Matching a wanted volume per atom across crystals of space group P-4m2

The task: find one of 9 crystals of space group P-4m2 whose volume per atom is 31.50 Å³, within 0.70 Å³. We calculate candidates one by one with PBEsol in VASP 6.6.1.

Each candidate comes with a known mean atomic mass, listed below.

<table>
<tr><th>candidate</th><th>mean atomic mass (u)</th></tr>
<tr><td>La3Sc3Tl2C2</td><td>98.44</td></tr>
<tr><td>GeSn3</td><td>107.19</td></tr>
<tr><td>LiIn3As2Se2</td><td>82.40</td></tr>
<tr><td>Mn3Al2Co3</td><td>49.45</td></tr>
<tr><td>AlIn5As6</td><td>87.55</td></tr>
<tr><td>VSi5C6</td><td>21.95</td></tr>
<tr><td>Zr2HfSiO8</td><td>43.08</td></tr>
<tr><td>Ni3Pt3P2</td><td>102.91</td></tr>
<tr><td>ZnSnSe2</td><td>85.51</td></tr>
</table>

For crystals of space group P-4m2, earlier results link the two properties: when the mean atomic mass is higher, the volume per atom is mostly larger. We choose candidates with this in mind.

The first candidate is Mn3Al2Co3. Its volume per atom comes out as 11.47 Å³. We need a higher value, so we move to a higher mean atomic mass. GeSn3 has 107.19 u and gives 31.89 Å³. This is the crystal we are looking for, so the search ends.